### Pressure needed for Be (hcp) to reach a target basal-plane Drude plasma energy

The task was to find the pressure at which the basal-plane Drude plasma energy of Be (hcp) reached 6.118 eV, within 0.007 eV. This was determined with PBEsol calculations in VASP. Runs were possible only at 0, 2.5, 5 and 10 GPa.

A first calculation at 0 GPa returned 6.079 eV. Since the first run was already at the limit of the range and gave too low a value, the remaining settings all lay in one direction. 5 GPa was selected next. Result: 6.163 eV. A straight-line estimate through the last two results gave roughly 2.3 GPa. Rounded to the nearest available setting, 2.5 GPa, this yielded 6.122 eV. The tolerance was met, and the search ended here.